### Selection from crystals that contain hafnium for a given density

Goal: among 16 crystals that contain hafnium, one with a density of 9.48 g/cm³, within 0.30 g/cm³. Candidates run one by one with PET-MAD-S 1.6 in UPET 0.3.1. Candidates and their known mean atomic mass:

```
candidate,structure,mean atomic mass (u)
HfTiAg,I4mm,111
Zr2HfNbO8,Pmm2,48
HfSn,R-3m,149
HfTaC,P3m1,124
HfAl2CdO6,P-3m1,44
Hf2Ti2AlN3,P-3m1,65
HfWN,Cm,125
Zr2Hf2CN2,P2,83
HfSi,P6_3/mmc,103
ZrHfN,Cmmm,95
HfSiO4,P-4m2,45
HfMn2,P6_3/mmc,96
Hf2Ti3N5,R-3m,57
ZrHfNbN3,P3m1,67
Hf3AlC,Cmcm,115
Y2HfNb,Pmm2,112
```

Earlier results for crystals that contain hafnium show that those with a higher mean atomic mass mostly have a higher density. This guides the choice. Start with Hf2Ti2AlN3. Its density is 8.68 g/cm³. The result is too low, so Zr2Hf2CN2 follows, its mean atomic mass higher at 83 u. Result 9.91 g/cm³. Linear estimate from the last two results: mean atomic mass about 77 u. Closest remaining is ZrHfNbN3, at 67 u, giving 9.69 g/cm³. This crystal meets the target of 9.48 g/cm³ within tolerance. Search ends.